## Finding a crystal of the required transverse speed of sound among crystals of space group P3m1 that contain arsenic

Runs with GFN1-xTB in tblite 0.8.0 are made on 15 crystals of space group P3m1 that contain arsenic, one candidate at a time, to find one with a transverse speed of sound of 1.744 km/s to within 0.060 km/s. Earlier calculations give the following values of volume per atom for the candidates.

\begin{tabular}{lr}
\hline
candidate & volume per atom (Å³) \\
\hline
Al2Ga6As7P & 23.22 \\
AlGa5As5P & 23.38 \\
Ga2InBAs4 & 21.56 \\
Ga3AsP2 & 22.96 \\
Al2Ga4SbAs5 & 24.06 \\
Al3AsP2 & 21.45 \\
AlGa4InAs6 & 23.71 \\
AlB3AsP3 & 14.48 \\
Al8As7P & 21.60 \\
GaIn2AsP2 & 25.08 \\
GaAlAs2 & 22.80 \\
Al3Ga3SbAs5 & 23.57 \\
GaInAs2 & 25.22 \\
Al2Ga6As7N & 21.98 \\
In3AsP2 & 27.03 \\
\hline
\end{tabular}

Among crystals of space group P3m1 that contain arsenic, a larger volume per atom has mostly gone with a lower transverse speed of sound in earlier results. The search uses this as a guide.

Starting with AlGa4InAs6: 2.252 km/s. That is too high, so a crystal with a larger volume per atom is next: GaInAs2, whose volume per atom is 25.22 Å³. It gives 1.760 km/s. This is the crystal we were looking for, so the search stops here.